## Screening crystals that contain magnesium by formation energy

Which of 12 crystals that contain magnesium has a formation energy of -0.2813 eV/atom, within 0.0500 eV/atom? We calculate the formation energy for one candidate at a time with SevenNet-0+D3(BJ) in SevenNet 0.13.0.

The table below shows the volume per atom of each candidate, as found in earlier calculations.

```
candidate          volume per atom (Å³)
MgSnO2 (I4mm)                     17.08
MgI2 (CdI2 type)                  33.60
MgZrTiO5 (Cmc2_1)                 12.58
MgZn5O6 (C2)                      12.12
MgNb2O6 (P2_1/c)                  11.58
MgSnO3 (R-3)                      11.47
BaMgS2O7 (Ama2)                   12.59
MgHg3Te4 (Pm)                     34.69
MgZnCl4 (C2/m)                    21.93
Mg5SeS4 (Imm2)                    22.92
Mg2Zn3Cd2O7 (R3m)                 13.28
MgZnO2 (P3m1)                     12.03
```

Among crystals that contain magnesium, those with a larger volume per atom mostly have a higher formation energy, according to earlier results. The search follows this. The first candidate is MgNb2O6. Its formation energy comes out as -2.6633 eV/atom. That is too low. So we take a crystal with a larger volume per atom: MgHg3Te4, at 34.69 Å³. It gives -0.2682 eV/atom. The target was -0.2813 eV/atom, and this crystal meets it. We stop after two runs.